Take MoTeS (P-3m1). We change its biaxial strain in the (0001) plane until the strain normal to the plane is -1.4 %, within 0.1 %. The calculations are PBE+D3(BJ), done in GPAW. There are runs at -3, -1.5, +1.5 and +3 %. Those are the only settings we can use.

We start at +1.5 %. The result is -0.6 %. Right now we are too high. From physics, a crystal that is stretched in a plane usually gets thinner across it. So the next run should use +3 %. That run gives -1.4 %. This meets the target -1.4 % within the tolerance. No more runs are needed.